# Finding the biaxial strain in its plane that gives ZrSn3S8 (single layer) a chosen mean nearest-neighbour distance

The task here is to find the biaxial strain in its plane at which the mean nearest-neighbour distance of ZrSn3S8 (single layer) comes to 2.5770 Å, within 0.0020 Å. We answer it by calculation with r2SCAN in VASP. For this question the available settings are -2.4, -1.2, 0, +1.2 and +2.4 %, and the answer must be drawn from among them.

The search starts at −2.4 %, where the calculation gives 2.5452 Å. It helps here to recall that stretching a crystal usually moves its atoms apart. The value obtained so far is too low, so the next run uses −1.2 %, on the side this indicates, and yields 2.5557 Å. A linear estimate from the last two runs places the target near +1.2 %. We take the nearest available setting, +1.2 %, and obtain 2.5775 Å. This lies within the tolerance of the target, so the search ends after three runs.